## Tuning the mean nearest-neighbour distance of Ti2AlBiO6 (P4/mmm) by pressure

Looking for the pressure that gives Ti2AlBiO6 (P4/mmm) a mean nearest-neighbour distance of 2.0680 Å (within 0.0020 Å). Using r2SCAN in VASP. We can compute at 0, 2.5, 5, 7.5 and 10 GPa and at no other settings.

Run 1, at 0 GPa, gives 2.1006 Å. The result is too high. From physics, pressure usually brings the atoms closer together. So the search goes to 5 GPa. It gives 2.0830 Å. By a straight line through the last two points, the target lies at about 9.3 GPa. The run at 10 GPa, the closest setting available, gives 2.0672 Å. The result is within the tolerance. The search is finished after three runs.